The aim here is to find the biaxial strain in the (100) plane at which the density of states near the Fermi level of HfSnTeSe3 (Cm) reaches 0.330 states/eV per atom within 0.007 states/eV per atom, using PBE+D3(BJ) calculations in GPAW 26.7.0. Runs are available at 0, +1, +2 and +3 % and at no other settings, which means the setting in question can only be one of these.

Starting at 0 %, the calculation gives 0.282 states/eV per atom.

With the first run placed at an extreme setting and its result too low, the remaining choices all lay on one side of it. The search therefore continued with +2 %, and the result there was 0.374 states/eV per atom.

From a straight line through the last two runs, the target should be reached at about +1.0 %. The next run is therefore made at +1 %, the nearest setting available, and gives 0.326 states/eV per atom.

Since the value is within the tolerance, the search ends at this run, having used three runs in total.